Which of 14 crystals that contain tin has a mean nearest-neighbour distance of 2.514 Å, within 0.030 Å? I calculated the mean nearest-neighbour distance with r2SCAN in the unnamed plane-wave code, one candidate at a time.

The known mean atomic mass of the candidates is as follows.

```
candidate             mean atomic mass (u)
NaSnP (P6_3mc)                          58
Ni5Sn (R32)                             69
Zn3Sn2As2O2 (I4/mmm)                    68
Si6SnC3 (Cm)                            32
MgSn2As2 (R-3m)                         82
NiAgSn2 (P-3m1)                        101
Cd3Ni2Pt2Sn3 (Pm)                      120
Lu4GeSnTe2 (I-4)                       143
Si4GeSn3 (P2)                           68
TiMo2SnS8 (C2/m)                        51
Ce3SnO8 (C2/m)                          56
Si5Ge2Sn (Cm)                           51
Si3Ge4Sn2C (Cm)                         62
SnSiO4 (C222_1)                         35
```

For crystals that contain tin, earlier results indicate that a higher mean atomic mass mostly goes with a larger mean nearest-neighbour distance, and I chose the candidates with this in mind. A first run for Si6SnC3 gives 1.937 Å. Since the result is too low, the next candidate has a higher mean atomic mass. I chose MgSn2As2 (82 u), which gives 2.781 Å. Since the result is too high, the next candidate has a lower mean atomic mass. I chose Ce3SnO8 (56 u), which gives 2.259 Å. A straight line through the last two results puts the target at a mean atomic mass of about 69 u. Of the remaining candidates, Ni5Sn comes closest (69 u), and it gives 2.513 Å. This crystal is the one I was looking for.